This section determines the biaxial strain in the (001) plane at which Li4ZrTiSi2O10 (P4mm) has a strain normal to the plane of -1.642 %, within 0.300 %, using LAK in VASP 6.6.1. For this search, the permitted settings are -2.4, -1.2, +1.2 and +2.4 % and no others.

Starting at -2.4 %, the calculation yields 3.180 %. Because a crystal that is stretched in a plane usually gets thinner across it, a value that is too high calls for a move toward -1.2 %. The run there gives 1.526 %. The last two runs, joined by a straight line, point to about +1.1 %. Taking the nearest setting, +1.2 %, gives -1.536 %. That is close enough to -1.642 %, so the search stops after three runs.